## Matching a required mean nearest-neighbour distance within crystals with the Heusler structure

Candidates: 10 crystals with the Heusler structure. The mean nearest-neighbour distance of each is calculated in turn with vdW-DF-C09 in SIESTA 5.4.2 until one reaches 2.46 Å within 0.04 Å. Known mean atomic mass for all candidates:

| candidate | mean atomic mass (u) |
|---|---|
| LuInAu2 | 171 |
| Cs2HgSe | 136 |
| InNi2Sn | 88 |
| LaInAg2 | 117 |
| Cs2HgTe | 149 |
| Cs2HgS | 125 |
| TiMnRh2 | 77 |
| TiGaNi2 | 59 |
| MnAlNi2 | 50 |
| MnAlCu2 | 52 |

For crystals with the Heusler structure, earlier results show that those with a higher mean atomic mass mostly have a larger mean nearest-neighbour distance. The next candidate is chosen on this basis.

1. The search starts with LaInAg2, which gives 3.08 Å.
2. Since the value exceeds the target, TiGaNi2 is chosen next for its lower mean atomic mass of 59 u. Result: 2.53 Å.
3. A straight line through the last two results places the target at a mean atomic mass of about 52 u. Of the remaining candidates, MnAlCu2 is nearest, at 52 u, and gives 2.53 Å.
4. The result is above the target, so the next candidate has a lower mean atomic mass: MnAlNi2, at 50 u. It gives 2.48 Å.

The target of 2.46 Å is met by this crystal, and the search stops here.